So, for RbErO2 (R-3m): which biaxial strain in the (001) plane brings its density to 6.751 g/cm³, to within 0.020 g/cm³? We'll work it out with PBE, using the unnamed plane-wave code. Keep in mind that the choices are -1, 0, +1 and +2 %. We can't do a run at any other setting.

Our first run is at 0 %, and it comes out at 6.845 g/cm³. The value so far is too high, and we know that stretching a crystal usually lowers its density. That points us to +2 %, which gives 6.635 g/cm³.

A straight line through the last two runs hits the target at about +0.9 %. The nearest setting we can use is +1 %, which gives 6.738 g/cm³. So we're within the tolerance, and that ends the search.